Task: find the biaxial strain in the (0001) plane that brings the volume per atom of YB2 (P6/mmm) to 12.50 Å³ (tolerance 0.02 Å³). Method: PBE, program: GPAW. Admissible settings: 0, +0.8, +1.6 and +2.4 %. No intermediate values can be computed.

Starting at 0 % gives 12.05 Å³. The current result is too low. It is known that stretching a crystal usually gives it more volume. The search therefore moves to +0.8 %, which yields 12.20 Å³. A straight line through the last two runs reaches the target at about +2.40 %. The nearest available setting is +2.4 %, which gives 12.51 Å³. The tolerance is met, so no further run is needed.